### Finding a crystal with a chosen density of states near the Fermi level among crystals that contain lead

Among 11 crystals that contain lead, we look for one whose density of states near the Fermi level comes to 0.182 states/eV per atom, allowing 0.010 states/eV per atom either way. We calculate the density of states near the Fermi level with r2SCAN+SOC in the unnamed plane-wave code, one crystal at a time. These calculations did not relax the structures themselves. The structures had already been relaxed with PBE.

For each candidate, the mean atomic mass is already available. The table below lists it.

| candidate | structure | mean atomic mass (u) |
|---|---|---|
| SiGe2Pb | P3m1 | 95.14 |
| Ge2SnPb3C2 | P3m1 | 113.70 |
| SiGePb | Cm | 102.64 |
| Au2PbSb2 | Cmcm | 168.93 |
| SiGe2Pb | Pmn2_1 | 95.14 |
| Na2CdPb | F-43m | 91.40 |
| KNaPb7 | P3m1 | 168.05 |
| CdCuPb2O4 | P4/mmm | 81.79 |
| Pd3Pb2As | R-3m | 134.76 |
| Au2PbP2 | Cmcm | 132.62 |
| SiGe2Pb | R3m | 95.14 |

When we choose among the candidates, a pattern from earlier results helps. In crystals that contain lead, those with a higher mean atomic mass mostly also have a higher density of states near the Fermi level.

1. First we take KNaPb7, for which the density of states near the Fermi level is 0.595 states/eV per atom.
2. Since the value exceeds the target, the next candidate should have a lower mean atomic mass. The calculation for SiGe2Pb (P3m1), whose mean atomic mass is 95.14 u, gives 0.124 states/eV per atom.
3. The last two results define a straight line, and that line meets the target at a mean atomic mass of about 104.12 u. Of the remaining candidates, SiGePb, with 102.64 u, is the best match. It gives 0.089 states/eV per atom.
4. This is further from the target than before, which the rule of thumb did not predict for SiGePb. Clearly, other things besides the mean atomic mass play a part. We keep searching. Since the value is too low, a crystal with a higher mean atomic mass is chosen next. This is Ge2SnPb3C2, with 113.70 u, and it gives 0.188 states/eV per atom.

That is within the tolerance, which means we have found the crystal we wanted.